We searched 11 indium vacancies for a defect formation energy of 1.328 eV (tolerance 0.100 eV), calculating one candidate after another with PET-OMat-S+D3(BJ) in UPET. For each candidate, the maximum shift of a host atom from earlier calculations is as follows:

```
candidate   crystal structure                                                                defect  max. shift of a host atom (Å)
InSe                    P-6m2                            In vacancy (site 1 of 2), cell of 31 atoms                           1.35
Sc3InN4                 Pm-3m                                          In vacancy, cell of 31 atoms                           0.06
InSb              zinc blende                                          In vacancy, cell of 31 atoms                           0.52
AlIn3Sb2P2                R3m                   In vacancy (next to 1 P and 3 Sb), cell of 31 atoms                           0.58
Ga3InSe4                 P3m1  In vacancy, −1% biaxial strain in the (0001) plane, cell of 31 atoms                           1.40
In5Sb3As2                 R3m                            In vacancy (site 5 of 5), cell of 29 atoms                           2.34
InCuSn2P4                 I-4                                          In vacancy, cell of 31 atoms                           0.36
In2BiSbTe6                  –                     In vacancy (site 2 of 2), sheet, cell of 19 atoms                           2.52
AlGaIn2N4                P3m1                            In vacancy (site 1 of 2), cell of 31 atoms                           0.16
AlGaIn4Sb6                 Pm                            In vacancy (site 4 of 4), cell of 23 atoms                           0.52
GaInSeS                  P3m1                   In vacancy (next to 1 Ga and 3 S), cell of 31 atoms                           0.65
```

Among earlier results for indium vacancies, those with a larger maximum shift of a host atom mostly have a lower defect formation energy, which guides the choice here. Starting with the In vacancy in AlGaIn2N4, we obtain 6.147 eV. Too high. A larger maximum shift of a host atom should help, so the In vacancy in In2BiSbTe6 (2.52 Å) comes next, giving 1.423 eV. This is the crystal sought, so the search ends here.